This search finds the biaxial strain in the (110) plane that brings the density of BaZrO3 (cubic perovskite) to 6.09 g/cm³, with a tolerance of 0.01 g/cm³. All runs were done with rigid-ion Morse in LAMMPS. Keep in mind that the calculations are available at 0, +0.8, +1.6 and +2.4 % and at no other settings.

Run 1 is at 0 % and yields 6.21 g/cm³.
The current value is too high, and stretching a crystal usually lowers its density. This points to +0.8 % as the next setting. The run gives 6.15 g/cm³.
A linear estimate from the last two runs puts the target near +1.60 %. We run at +1.6 %, the closest available setting, and get 6.09 g/cm³.
That result is close enough to the target, and the search ends.